The question is which of 14 crystals that contain gallium has a band gap of 0.7 eV, within 0.1 eV. We calculate the band gap one candidate at a time with PBEsol in Quantum ESPRESSO.

For each candidate, the volume per atom from earlier calculations is listed below.

```
candidate     structure  volume per atom (Å³)
GaAl3N4            R-3m                  8.58
GaTlAsP            Pmm2                 24.78
AlGaIn2AsN3        Amm2                 15.85
Ga2O3               R3m                 10.27
Ga6AsP5           P-4m2                 20.48
GaAlSb2            R-3m                 23.13
GaIn2AsP2         I-4m2                 24.39
Zn2Al2GaInO8       C2/m                 10.48
NbVGa2Pb4O12     I4/mmm                 12.04
GaIn2BiP2          P3m1                 27.33
Al3Ga2P4N          Imm2                 18.00
ScAl3Ga2N6         P3m1                 11.37
KGaSe2            I-42d                 28.12
Y2AlGaO6          P-6m2                 11.98
```

Among crystals that contain gallium, those with a larger volume per atom mostly have a smaller band gap, judging by earlier results. That shapes which candidate we try. Starting with GaIn2BiP2, we get a band gap of 0.0 eV. That is too low, so we move to a crystal with a smaller volume per atom: GaAlSb2, at 23.13 Å³. It gives 0.0 eV. Too low. Next is Al3Ga2P4N, whose volume per atom is smaller at 18.00 Å³, and it gives 0.7 eV. So this is the one, and the search ends here.